## The density of YAl3Ga2N6 (P3m1) as a function of biaxial strain in the (0001) plane: locating the target

For YAl3Ga2N6 (P3m1), we are looking for the biaxial strain in the (0001) plane that gives a density of 5.667 g/cm³ within 0.020 g/cm³. Each run is a PET-OMat-S calculation in UPET. Runs are only possible at -3.6, -2.4, -1.2 and 0 %.

Starting from 0 %, we get 5.505 g/cm³. So far the result is too low. Since stretching a crystal usually lowers its density, we moved to -2.4 % next, and that gave 5.731 g/cm³. The linear estimate from the two most recent runs is about -1.7 %, so we went to the nearest available setting, -1.2 %. That gives 5.616 g/cm³. Between the neighbouring settings -2.4 % and -1.2 % lies the target of 5.667 g/cm³, and neither result lands within the tolerance. The nearest is -1.2 % at 5.616 g/cm³. For reference, a straight line through both results hits 5.667 g/cm³ at about -1.7 %.